Screening of crystals of four elements for a target mean nearest-neighbour distance

The aim was to identify, among 8 crystals of four elements, a crystal whose mean nearest-neighbour distance equals 2.4086 Å to within 0.0200 Å. Calculations at the B3LYP level were run with VASP for one candidate at a time. The following table lists the candidates together with their known mean atomic mass.

```
candidate,structure,mean atomic mass (u)
InCdPS,R3m,72.6
LiTa2AgO6,R3,57.3
Al4CN2O,I-42m,20.5
ScCdPS,R3m,55.1
MgCd2Se2S,P3m1,73.2
AlCdPS,R3m,50.6
Mg2SiPbP4,I-4,51.0
Al4SeCN2,I-42m,28.4
```

Since, for crystals of four elements, a higher mean atomic mass has mostly been accompanied by a larger mean nearest-neighbour distance in earlier results, candidates are chosen with this in view. For ScCdPS, calculated first, the result was 2.5267 Å. A result above the target was obtained, so AlCdPS was selected, having a lower mean atomic mass of 50.6 u. The calculation gave 2.3928 Å. This crystal is therefore the one that was sought, and the search is ended.